### The electron affinity of films with (110) faces and the search for a target value

To find the crystal among 12 films with (110) faces whose electron affinity is 3.99 eV, within 0.04 eV, the candidates were calculated one by one with PySCF 2.15.1 at the PW91 level. All calculations were done on structures that had previously been relaxed with PBEsol.

From earlier calculations, the band gap is available for every candidate, as shown in the following table.

| candidate | crystal structure | film | band gap (eV) |
|---|---|---|---|
| InTe(110) | C2/m | 8.3 Å | 0.40 |
| SnSe2(110) | I-42d | 10.2 Å | 1.11 |
| AlAgS2(110) | I-42d | 4.0 Å | 2.72 |
| Cd2SeS(110) | – | 9 Å, S at the surface | 1.46 |
| BN(110) | zinc blende | 5.1 Å | 2.64 |
| CdS(110) | zinc blende | 6.2 Å | 1.85 |
| AlP(110) | zinc blende | 17.4 Å | 1.18 |
| AgCl(110) | rock salt | 9.6 Å | 0.85 |
| SnS(110) | rock salt | 8.1 Å | 0.89 |
| ZnSnAs2(110) | I-42d | 4.1 Å | 0.95 |
| BaS(110) | – | 11 Å, Ba at the surface | 1.64 |
| HgTe(110) | zinc blende | 9.2 Å | 0.67 |

Previous results for films with (110) faces reveal a tendency for a larger band gap to accompany a smaller electron affinity, and the candidates were chosen with this in mind.

The first calculation was done for Cd2SeS(110), and the result is 4.36 eV.

The result is too high, which points to a larger band gap. The next candidate is therefore CdS(110), with a band gap of 1.85 eV, and it gives 4.04 eV.

Since the result is too high, I chose a crystal with a larger band gap next, namely BN(110) (2.64 eV), and it gives 3.98 eV.

This is close enough to the target of 3.99 eV, so this crystal is the one that was sought, found after three runs.